**Shear strain between [110] and [001] needed for a given band gap of BP (zinc blende)**

The question is at which shear strain between [110] and [001] the band gap of BP (zinc blende) reaches 1.273 eV, within 0.020 eV. Calculations with mBEEF in VASP 6.6.1 answer it. Runs are available only at 0, +1.5, +3 and +4.5 %.

Starting at +3 %, the calculation gives 1.406 eV. The result is too high. To learn the direction, a second run is made at 0 %. It gives 1.585 eV. The last two runs, joined by a straight line, point to about +5.2 %. The next run is at +4.5 %, the nearest setting. It gives 1.276 eV. The target of 1.273 eV is reached within the tolerance. The search ends here after three runs.